**Searching crystals of two elements for a chosen band gap**

Our target is a band gap of 2.8 eV, with a tolerance of 0.2 eV, somewhere among 13 crystals of two elements. We calculate the candidates one by one with r2SCAN+rVV10 in the unnamed code.

The following table gives the known mean atomic mass of each candidate.

```
candidate    structure  mean atomic mass (u)
TiO2            P2_1/c                 26.62
GaP               R-3m                 50.35
LaN          CsCl type                 76.46
Ga2O3             C2/m                 37.49
KCl          rock salt                 37.27
ZnTe       zinc blende                 96.49
Rh2O3      tetradymite                 50.76
BaTe         CsCl type                132.47
SiO2              Imma                 20.03
SiO2              Ama2                 20.03
HfO2         CdI2 type                 70.16
MnCl2             R-3m                 41.95
MgS           wurtzite                 28.18
```

In earlier results for crystals of two elements, the band gap has mostly been smaller where the mean atomic mass is higher, so the mean atomic mass serves as a guide for picking candidates. We start with Ga2O3, which gives 3.1 eV. That is too high, so the next candidate has a higher mean atomic mass: MnCl2, with 41.95 u. It gives 2.7 eV. This is the crystal the search was looking for.